This brief records a search among 10 crystals that contain carbon for a bulk modulus of 285.90 GPa (tolerance 8.00 GPa). Each candidate is calculated in turn with UPET 0.3.1 at the PET-OMat-S level. Values of the formation energy, known from earlier calculations, are listed for all candidates below.

\begin{tabular}{lrr}
\hline
candidate & structure & formation energy (eV/atom) \\
\hline
Si4Ge3SnC8 & R3m & 0.1670 \\
TiMoCN & R3m & -0.7575 \\
Sn2PbC3 & P3m1 & 0.9832 \\
Si2Ge5C & P-42m & 0.2922 \\
ZrHfTiCN2 & Amm2 & -1.5096 \\
TiTa2CN2 & P-6m2 & -1.0202 \\
Mn3GaC & Pm-3m & -0.1826 \\
VCr3C4 & Pmmm & -0.0292 \\
Ti5VC6 & C2/m & -0.8143 \\
Si6Ge3Sn2C & Cm & 0.2607 \\
\hline
\end{tabular}

In earlier results for crystals that contain carbon, the formation energy and the bulk modulus mostly move in opposite directions, so that a higher formation energy tends to accompany a lower bulk modulus. This informs the choice of candidate.

The first result, for Sn2PbC3, is 106.02 GPa.

The last value being too low, TiMoCN follows, with a lower formation energy of -0.7575 eV/atom. It returns 271.67 GPa.

Drawing a straight line through the last two points gives a formation energy of approximately -0.9070 eV/atom. Among the candidates not yet calculated, Ti5VC6 (-0.8143 eV/atom) is nearest, and it gives 253.70 GPa.

For Ti5VC6, the result departs from the target despite the trend, which indicates that factors other than formation energy play a part. The search goes on. Being too low, the last result points to a lower formation energy. TiTa2CN2, with -1.0202 eV/atom, is calculated next and gives 283.38 GPa.

This is the crystal that was sought, and the search ends here.